At which biaxial strain in the (001) plane does the volume per atom of CsLiSnN2 (P-4m2) reach 18.908 Å³, within 0.020 Å³? This is answered here by calculations with PBEsol in ABINIT 10.8.3. The data set covers the settings -0.5, 0, +0.5 and +1 % and no others.

A first calculation at 0 % yields 19.031 Å³. The value so far is too high. Since stretching a crystal usually gives it more volume, the next setting to try is −0.5 %, which gives 18.901 Å³. That result is close enough to the target of 18.908 Å³, and no further runs are needed.